This memo records a search for the pressure at which Zr2HfSnS8 (I-4) reaches a volume per atom of 20.10 Å³, give or take 0.04 Å³. All runs use PBEsol in VASP. Runs are available only at 0, 1, 2 and 4 GPa.

At 2 GPa the result is 19.89 Å³.
Status: the value is too low. From physics, pressure lowers the volume per atom. I therefore ran 0 GPa next, which returned 20.28 Å³.
From the last two runs, a linear estimate points to about 0.9 GPa, so I chose 1 GPa as the nearest available setting. It gives 20.08 Å³.
That meets the target within tolerance. I ended the search after three runs.

Below is a summary of each run mentioned so far, kept in the order they were made.

| pressure (GPa) | volume per atom (Å³) |
|---|---|
| 2 | 19.89 |
| 0 | 20.28 |
| 1 | 20.08 |